We seek the biaxial strain in the (001) plane at which the density of In2SiGeO7 (Cm) equals 5.23 g/cm³ to within 0.01 g/cm³. The calculations use PBEsol as implemented in VASP. Runs are limited to 0, +1.2, +2.4 and +3.6 %, and no intermediate settings are available.

Starting at 0 %, we obtain 5.35 g/cm³.

Physically, stretching a crystal usually lowers its density. As the value so far is too high, the next run was made with +2.4 %, which yields 5.24 g/cm³.

With this, the target of 5.23 g/cm³ is met within the tolerance, and the search stops here.